A series of PBEsol calculations in the unnamed plane-wave code was undertaken to establish the strain along [1-100] under uniaxial stress at which the volume per atom of Li5NCl2 (R-3m) lies within 0.010 Å³ of 13.336 Å³. Runs are possible at -1.5, -0.75, 0, +0.75 and +1.5 % and at no other settings.

The initial run was made at -1.5 % and produced 13.192 Å³. It is established that stretching a crystal usually gives it more volume. Given that the value so far is too low, the next setting to examine is 0 %, and its result is 13.309 Å³. The last step went in the right direction but not far enough, so the next run was made further on, at +0.75 %. It gave 13.367 Å³. Although the target of 13.336 Å³ lies between the results of the neighbouring settings 0 % and +0.75 %, neither result is within the tolerance, and the search concludes here. The closest is 0 %, with 13.309 Å³. A linear estimate between the two results puts the target near +0.35 %.

The following table records each of these runs in the sequence in which it was performed.

```
strain (%)	volume per atom (Å³)
-1.5	13.192
0	13.309
0.75	13.367
```